PBEsol+SOC calculations in VASP are run one candidate at a time to find which of 11 point defects in crystals that contain tantalum has a maximum atomic orbital moment of 0.020 μB, within 0.003 μB. Before these calculations, all structures were relaxed with r2SCAN. Each candidate's maximum atomic spin moment, known from earlier calculations, is given in the following table.

| candidate | crystal structure | defect | max. spin moment of an atom (μB) |
|---|---|---|---|
| LiTaO3 | R3c | Al-doped, cell of 40 atoms | 0.466 |
| Li3TaO4 | I-43m | Zn-doped, cell of 32 atoms | 0.368 |
| TaGa2SbO8 | Cmmm | Ga vacancy, cell of 23 atoms | 0.606 |
| LaTaO4 | Cmc2_1 | Ba-doped, cell of 24 atoms | 0.348 |
| Ba3MgTaNbO9 | P3m1 | Ba vacancy (site 1 of 3), cell of 29 atoms | 0.321 |
| TaInO4 | P2/c | Ge-doped, cell of 24 atoms | 0.261 |
| Ta3NbO10 | Cm | 10% N | 0.466 |
| YTaO4 | C2/c | Ba-doped, cell of 24 atoms | 0.343 |
| MgTa2O6 | P4_2/mnm | Cu-doped, cell of 36 atoms | 0.608 |
| TaAl3 | I4/mmm | Fe-doped, cell of 36 atoms | 2.606 |
| Ba2LaTaO6 | R-3 | Mo-doped, cell of 40 atoms | 0.678 |

Earlier results for point defects in crystals that contain tantalum show that those with a larger maximum atomic spin moment mostly have a larger maximum atomic orbital moment, and this guides the choice.

Starting with Ba-doped YTaO4, the maximum atomic orbital moment comes out as 0.005 μB. Cu-doped MgTa2O6 follows, as its maximum atomic spin moment of 0.608 μB is larger and the last result was too low. The result is 0.082 μB. A straight line through the last two results puts the target at a maximum atomic spin moment of about 0.395 μB. Of those left, Zn-doped Li3TaO4 comes nearest (0.368 μB), and it gives 0.052 μB. Ba-doped LaTaO4 follows, as its maximum atomic spin moment of 0.348 μB is smaller and the last result was too high. The result is 0.006 μB. Across four runs, the search did not find the wanted crystal. Going by the results and the guiding rule, its maximum atomic spin moment ought to be between 0.348 μB and 0.368 μB. None of the untried candidates is in that range. The closest result came from Ba-doped LaTaO4, at 0.006 μB.